## A crystal with a target electron affinity from a set of films that contain chlorine

The aim is to find which of 13 films that contain chlorine has an electron affinity of 0.995 eV, within 0.100 eV. The electron affinity is calculated with HSE06@PBE in GPAW, one candidate at a time. Before the calculations, each structure was relaxed with PBEsol.

The band gap of each candidate is known from earlier calculations:

| candidate | crystal structure | film | band gap (eV) |
|---|---|---|---|
| BiSeCl(001) | Pnma | 11.2 Å | 2.40 |
| SrClF(11-20) | P6_3/mmc | 4.1 Å | 7.20 |
| BaCl2(10-10) | P-62m | 20.8 Å | 5.93 |
| Li2HCl(10-10) | R-3m | 6.7 Å | 3.97 |
| K2Na3Cl5(001) | – | 14 Å, K at the surface | 5.86 |
| Li4NCl(11-20) | R-3m | 7.2 Å | 2.49 |
| Na2MgCl4(100) | Pbam | 6.9 Å | 5.31 |
| AgBi2S3Cl(010) | P2_1/m | 9.9 Å | 2.07 |
| Al2Ga2P3Cl3(100) | – | 10 Å, P at the surface | 2.07 |
| Na2CdCl4(010) | Pbam | 5.9 Å | 5.34 |
| Ag2BrCl(11-20) | R-3m | 5.9 Å | 2.10 |
| BaHCl(100) | P4/nmm | 8.7 Å | 4.63 |
| CsTlICl(110) | P4mm | 13.7 Å | 3.56 |

The choice is guided by earlier results for films that contain chlorine: where the band gap is larger, the electron affinity is mostly smaller.

Li4NCl(11-20) comes first and gives 1.808 eV. The value is above the target. A candidate with a larger band gap, CsTlICl(110) at 3.56 eV, gives 1.718 eV. The result is too high. Next is BaHCl(100), whose band gap is larger (4.63 eV), giving 0.947 eV. This crystal satisfies the target within tolerance and is the one sought.